The question is which pressure brings the minimum optical phonon frequency of CeCu2Si2 (I4/mmm) to 98.75 cm⁻¹, within 0.50 cm⁻¹. It is answered with r2SCAN in VASP 6.6.1. Values are available at 0, 4, 8 and 12 GPa. Other settings have no entries.

The first run, at 0 GPa, gives 88.09 cm⁻¹.

The first result, from an end setting, was too low. Settings on one side are all that is left. We try 4 GPa next. The result is 94.60 cm⁻¹.

A straight line through the last two runs reaches the target at about 6.5 GPa. The nearest available setting is 8 GPa. It gives 97.29 cm⁻¹.

A linear estimate from the last two runs gives about 10.2 GPa. We run at the nearest setting, 12 GPa, and get 98.48 cm⁻¹.

The target is met at 12 GPa, with 98.48 cm⁻¹, after four runs.